Here we search for an electron affinity of 3.619 eV, within 0.080 eV, among 14 films that contain cadmium. Candidates are calculated one at a time with HSE06 in VASP 6.6.1. The crystal structures had been relaxed with PBEsol before these calculations. For each candidate, the band gap is known from earlier calculations, as shown in the table.

| candidate | crystal structure | film | band gap (eV) |
|---|---|---|---|
| ZnCdTeSe(11-20) | R3m | 4.3 Å | 2.968 |
| CaCdAsBr(11-20) | P-6m2 | 9.6 Å | 2.179 |
| ZnCdSe2(010) | Cm | 6.2 Å | 2.923 |
| CdO(110) | rock salt | 6.7 Å | 0.649 |
| MgCd3O4(010) | Amm2 | 13.0 Å | 1.644 |
| CaCd2As2(11-20) | P-3m1 | 8.7 Å | 1.069 |
| ZnCdHgTe3(010) | Imm2 | 9.0 Å | 1.910 |
| HgCdTe2(11-20) | R3m | 9.2 Å | 1.646 |
| CdCN2(110) | I-42d | 3.4 Å | 3.704 |
| Zn3CdHgS5(11-20) | R3m | 5.9 Å | 2.823 |
| CdPb3S4(11-20) | R-3m | 10.2 Å | 1.151 |
| ZnCd2Te3(11-20) | P3m1 | 9.0 Å | 2.389 |
| MgCdSeS(11-20) | R3m | 4.2 Å | 3.605 |
| Cd2SeS(11-20) | P3m1 | 8.4 Å | 2.714 |

For films that contain cadmium, a larger band gap mostly goes with a smaller electron affinity, according to earlier results. This helps us decide which candidate to try.

The first candidate is MgCdSeS(11-20), and its electron affinity comes out as 3.255 eV. We need a higher result, which points to a smaller band gap. ZnCdSe2(010), with 2.923 eV, gives 3.472 eV. Fitting a straight line through the last two results, the target lies near a band gap of 2.461 eV. So we try ZnCd2Te3(11-20), with a band gap of 2.389 eV, and obtain 3.369 eV. With ZnCd2Te3(11-20), the result moved the wrong way. The rule of thumb does not always hold, so other things besides the band gap matter. The search continues. Since we are below the target, we move to a smaller band gap and try ZnCdHgTe3(010), with a band gap of 1.910 eV. This gives 3.612 eV. This is within the tolerance, so this crystal is the one we were looking for.